### Finding the biaxial strain in the (110) plane that gives BaZrO3 (cubic perovskite) a target density

To find the biaxial strain in the (110) plane that brings the density of BaZrO3 (cubic perovskite) to 6.145 g/cm³ (within 0.020 g/cm³), I ran a series of PET-MAD-S 1.6+D3(BJ) calculations in UPET. My runs are limited to -1.2, 0, +1.2 and +2.4 %, with nothing in between.

At 0 % the first calculation gives 6.240 g/cm³. At this point the value is too high. Since stretching a crystal usually lowers its density, I moved to +1.2 %, which gave 6.139 g/cm³. That meets the target within the tolerance, after two runs.